Finding the share of Te replaced by P that gives Sb2Te3 (sheet) a target film height

You vary the share of Te replaced by P for Sb2Te3 (sheet) until its film height comes to 7.66 Å within 0.01 Å. The calculations run in the unnamed plane-wave code with PBE. For this task, you pick your runs from 0, 3.7, 8.33 and 16.67 % and from nothing else.

A first calculation at 8.33 % gives 7.52 Å. Too low, and with only one point you cannot tell the direction. The next run, at 3.7 %, gives 7.47 Å.

A straight line through the two latest points meets the target at roughly 21.3 %. At 16.67 %, the nearest setting, the result is 7.66 Å. The value is within the tolerance, and the search ends after three runs.